Which of the 10 films that contain titanium has a surface energy of 0.32 J/m²? A result within 0.04 J/m² is accepted, and the surface energy is obtained for each candidate separately from CHGNet 0.3.0 calculations in the chgnet package.

The following values of the mean nearest-neighbour distance are available from earlier calculations.

```
candidate       crystal structure    film  mean nearest-neighbour distance (Å)
TiPdGe(10-10)               P-62m  18.9 Å                                2.575
TiSi(100)                    Pnma  12.9 Å                                2.454
TiCo(110)               CsCl type  12.7 Å                                2.435
TiNbO4(010)                  Cmmm   6.8 Å                                1.917
ZrTiO4(100)                 I-4m2   7.8 Å                                1.927
Li2TiCoO4(010)               C2/m   5.9 Å                                1.923
ZrTi4N5(001)                 I4/m   8.6 Å                                2.077
TiNi(010)                  P2_1/m  11.9 Å                                2.493
Ti2SnC(11-20)            P6_3/mmc   7.9 Å                                2.283
Sr2TiSnO6(100)               I4/m   5.6 Å                                2.031
```

Earlier results for films that contain titanium show a tendency for a larger mean nearest-neighbour distance to go with a higher surface energy, and this tendency guides the search. The search is begun with TiNi(010), for which 1.27 J/m² is obtained. Since the result exceeds the target, the next candidate should have a smaller mean nearest-neighbour distance. TiNbO4(010) is chosen (1.917 Å), and 0.31 J/m² is obtained. The search is concluded here, as this crystal gives the required value.